Matching a wanted maximum zone-centre phonon frequency without LO shift among crystals that contain gold

I had 10 crystals that contain gold and wanted one with a maximum zone-centre phonon frequency without LO shift of 895.5 cm⁻¹, give or take 20.0 cm⁻¹. Using SevenNet-l3i5 in SevenNet, I calculated the maximum zone-centre phonon frequency without LO shift for one candidate after another.

Here is the mean nearest-neighbour distance of each candidate, as found in earlier calculations.

```
candidate          mean nearest-neighbour distance (Å)
Ga2Cu9Au (P3m1)                                  2.567
AgAuSn2 (P3m1)                                   2.861
Cu9AuSn2 (P3m1)                                  2.598
Ni2AuSn (P-6m2)                                  2.525
Ni4CuAuSn2 (Amm2)                                2.603
ScAuO2 (R-3m)                                    2.092
AuSn2Sb2 (Aea2)                                  2.874
Cu3AuO2 (R-3m)                                   1.880
Ni2CuAuSn4 (P2/m)                                2.607
AuReO4 (I4_1/a)                                  1.879
```

Among crystals that contain gold, earlier results suggest that a larger mean nearest-neighbour distance mostly goes with a lower maximum zone-centre phonon frequency without LO shift. That gave me a way to choose.

The search opens with ScAuO2, whose maximum zone-centre phonon frequency without LO shift turns out to be 595.8 cm⁻¹.

The value is too low, so the next candidate has a smaller mean nearest-neighbour distance: AuReO4, at 1.879 Å, giving 898.1 cm⁻¹.

With this, the search is over: this crystal is the one I was after.